This run series determines the share of Sb replaced by As at which the formation energy of Al4BSb5 (Imm2) reaches 0.074 eV/atom, within 0.020 eV/atom. Each run is a PBEsol calculation in VASP. The available settings are limited to 0, 40, 60, 80 and 100 %.

The search starts at 80 %. The result is -0.220 eV/atom.

Since the value is too low, the setting has to change. Which way to change it is unknown after one run. The run at 100 % gives -0.258 eV/atom.

The search reverses direction. The next run uses 40 %. It yields -0.063 eV/atom.

The last step fell short. The search continues past it, at 0 %. The calculation gives 0.065 eV/atom.

The result matches the target of 0.074 eV/atom within the tolerance. No further runs are needed.